## Value of the pressure for a chosen mean nearest-neighbour distance in NbMoN2 (R-3m)

The mean nearest-neighbour distance of NbMoN2 (R-3m) should reach 2.1662 Å, within 0.0010 Å. The pressure needed for this is found from PBEsol calculations in VASP. Calculations are available only at the following settings: 0, 3, 6, 9 and 12 GPa.

A first run is made at 12 GPa. It gives 2.1425 Å. The value so far is too low. Since pressure usually brings the atoms closer together, the next run uses 9 GPa, which gives 2.1481 Å. The last two runs, joined by a straight line, meet the target at about -0.7 GPa. The run at 0 GPa, the nearest available, gives 2.1663 Å. The result meets the target of 2.1662 Å within the tolerance, so no further run is needed. The search took three runs.